Finding the biaxial strain in the (100) plane that gives SrHfTiPbO6 (I-4) a set strain normal to the plane

We sought the biaxial strain in the (100) plane at which the strain normal to the plane of SrHfTiPbO6 (I-4) reached 0.806 % to within 0.100 %, using MACE-MPA-0 calculations in MACE. The search was limited to the settings for which runs were possible, namely -2, -1, +1 and +2 %.

We started at +1 %, which gave -0.676 %. Because a crystal that is stretched in a plane usually gets thinner across it, and the value so far was too low, we moved to -2 %. It gave 1.702 %. Following a straight line through the previous two runs to about -0.9 %, we ran at the nearest setting, -1 %, and obtained 0.854 %. This was within the tolerance, and the search ended after three runs.